We want the density of ZnCd3O4 (P-43m) to come to 6.14 g/cm³, within 0.01 g/cm³, and ask which biaxial strain in the (111) plane achieves this. The answer comes from PBE calculations in VASP 6.6.1. We can carry out runs at -1, -0.5, 0, +0.5 and +1 % and at no other settings.

Starting at -0.5 %, we find 6.17 g/cm³. So far the value is too high. Physics gives a clear hint here: stretching a crystal usually lowers its density. Following that hint, we move to 0 % and obtain 6.14 g/cm³. This is within the tolerance, and the search ends here after two runs.